Which of 14 crystals of space group P3m1 has a band gap of 0.681 eV, within 0.060 eV? I calculated the band gap with HSE06@PBE in GPAW, one candidate at a time. The crystal structures come from an earlier relaxation with PBE. I already had the mean atomic mass for each candidate, as given below.

| candidate | mean atomic mass (u) |
|---|---|
| CsLiS2 | 51 |
| Al6SbAs5 | 55 |
| B2SbP | 44 |
| GaAlSb2 | 85 |
| Al2InN3 | 35 |
| MgZn4Cd3Se8 | 78 |
| Sr3SnSe | 92 |
| Al5GaP6 | 33 |
| Al3Ga2In3N8 | 42 |
| AgAsSe2 | 85 |
| RbLiS2 | 39 |
| MgSiN2 | 20 |
| MgCdTeS | 74 |
| GaSb2P3 | 68 |

I relied on a trend seen in earlier results for crystals of space group P3m1: where the mean atomic mass is higher, the band gap mostly falls. My first calculation was for Al5GaP6. The result is 2.256 eV. That is too high, so I turned next to a crystal with a higher mean atomic mass: GaAlSb2, whose mean atomic mass is 85 u. It gives 0.838 eV. A straight line through the last two results puts the target at a mean atomic mass of about 91 u. Of the remaining candidates, Sr3SnSe comes closest (92 u), and it gives 0.716 eV. I therefore take this crystal as the answer to the search, after three runs in total.